Here the goal is a band gap of 0.92 eV for Pb8Te3Se3S2 (Pmm2), within 0.01 eV, and the setting to vary is strain along [001] under uniaxial stress. All runs use HSE06@PBE in GPAW. For the structures themselves, a prior relaxation with PBE was used. The available runs are at -1, 0, +1 and +2 %, and computing at any other setting was not possible.

First try: 0 %, which gives 0.76 eV. To see which way to go from a value that is too low, a second run at +1 % is needed. It gives 0.81 eV. Continuing in the same direction to +2 % gives 0.92 eV. That is within tolerance of the target, so the search stops here.